Calculations with rev-vdW-DF2 (VASP) are used to find the strain along [11-20] under uniaxial stress that brings the effective hole mass of WMoTe2Se2 (P3m1) to 1.12 mₑ, within 0.01 mₑ. Calculations are available only at the following settings: -1.5, -0.75, 0, +0.75 and +1.5 %.

At 0 %, the initial calculation yields 1.15 mₑ.

This is above the target. A second run at +1.5 % establishes the direction and gives 1.07 mₑ.

A straight line through the last two runs reaches the target at about +0.56 %. The nearest available setting, +0.75 %, gives 1.12 mₑ.

This meets the target of 1.12 mₑ within tolerance, and the search stops.